**Finding a crystal with a target minimum direct gap among crystals that contain carbon**

This search runs through 11 crystals that contain carbon, one G0W0@PBE calculation in VASP 6.6.1 at a time, until a minimum direct gap of 9.31 eV, within 0.30 eV, turns up. Before these calculations, LDA relaxes the crystal structures.

For each candidate, the table lists the mean atomic mass, which is known beforehand.

| candidate | structure | mean atomic mass (u) |
|---|---|---|
| TiSi3C4 | P3m1 | 23 |
| K2PdC2 | P-3m1 | 42 |
| CO2 | P4_12_12 | 15 |
| Cs2PdC2 | P-3m1 | 79 |
| SiC | wurtzite | 20 |
| Ga2CS | R3m | 46 |
| SiSn3C4 | P-43m | 54 |
| Sc2CS | R3m | 33 |
| SnC | wurtzite | 65 |
| TiGeC2 | P6_3mc | 36 |
| Si3SnC4 | P-43m | 31 |

Earlier results for crystals that contain carbon show that those with a higher mean atomic mass mostly have a smaller minimum direct gap. This trend guides the choice of candidates.

1. The search starts with Ga2CS. Its minimum direct gap is 2.12 eV.
2. That is too low, so we pick a crystal with a lower mean atomic mass: SiC, with 20 u. It gives 5.05 eV.
3. To raise the value, we try CO2 (P4_12_12), with a mean atomic mass of 15 u, which is lower. It returns 9.95 eV.

Here the trail runs out. To reach 9.31 eV, the crystal should have a mean atomic mass between 15 u and 20 u, judging by the results so far and the rule that steers the search. None of the remaining candidates lies in that range. The nearest result comes from CO2 (P4_12_12), which reaches 9.95 eV.